Calculations with PBE+D3(BJ) in GPAW were used to establish the biaxial strain in the (0001) plane at which WMoSeS3 (P3m1) attained an in-plane stress of 3.9 GPa, with a tolerance of 0.4 GPa. The grid of settings comprised -1.6, -0.8, +0.8 and +1.6 % only.

The first run, at −1.6 %, gave −4.7 GPa. The result was too low. It is known that more stretching needs more tensile stress. The search therefore moved to +0.8 %, and this run gave 2.1 GPa. According to a linear estimate based on the last two runs, the target lay at about +1.44 %. The next run was therefore made at +1.6 %, giving 4.1 GPa. This was within the tolerance, and the search ended.